Determination of the biaxial strain in the (0001) plane giving a set in-plane stress for MoS2 (R3m)

Target: an in-plane stress of -2.95 GPa within 0.30 GPa for MoS2 (R3m). Variable: biaxial strain in the (0001) plane. Calculations: PBE+D3(BJ), VASP 6.6.1. Given: calculations can be carried out at -1, -0.5, +0.5 and +1 % and at no intermediate or further setting.

Starting at +0.5 %: 1.39 GPa.

It is known that more stretching needs more tensile stress. With the value too high, the search moves to -1 %, which gives -2.93 GPa. This is close enough to the target, and the search ends here after two runs.